The task is to locate the biaxial strain in the (0001) plane for which the volume per atom of Hf3Se2S4 (P-3m1) equals 21.8 Å³, with a tolerance of 0.1 Å³. All runs use LDA in GPAW 26.7.0. Runs can be carried out at -1, 0, +1 and +2 %, and at no other settings.

The first run, at 0 %, gives 21.5 Å³. It is known that stretching a crystal usually gives it more volume. With the current value too low, the search therefore continues at +2 %, where the result is 22.1 Å³.

The last two runs, joined by a straight line, point to roughly +1.0 %. Since +1 % is the nearest setting available, it is calculated next and gives 21.8 Å³. In total three runs were needed, as this result falls within the tolerance.